Which of 10 crystals that contain barium has a formation energy of −2.43 eV/atom, within 0.08 eV/atom? To answer this, we calculated the formation energy of the candidates one at a time, with PBEsol in Quantum ESPRESSO.

Earlier calculations have already given the mean nearest-neighbour distance for every candidate, and these values are collected in the following table.

```
candidate   structure  mean nearest-neighbour distance (Å)
Ba2NiMoSe6      Fm-3m                               2.6307
BaNbO3       P6_3/mmc                               2.1927
BaTa2Bi2O9     I4/mmm                               2.1090
Ba2YScSe5      Cmc2_1                               2.8040
BaCd3F8         Pm-3m                               2.3936
Ba3HfTiO7        I4mm                               2.1938
Ba2AuClO2        R-3m                               2.3996
BaSrHfPbO6      F-43m                               2.2396
Ba2CdHgTe4     Pmn2_1                               2.9370
RbBaI3           Pnma                               3.4530
```

Earlier results for crystals that contain barium show that those with a larger mean nearest-neighbour distance mostly also have a higher formation energy, and this was used to guide the choice of candidates.

Our starting point was Ba2NiMoSe6, for which the calculation gave −0.83 eV/atom. That was higher than wanted, so the search continued with BaTa2Bi2O9, which has a smaller mean nearest-neighbour distance at 2.1090 Å. Its result was −2.42 eV/atom. With this result the sought crystal had been found, and no further candidates were examined.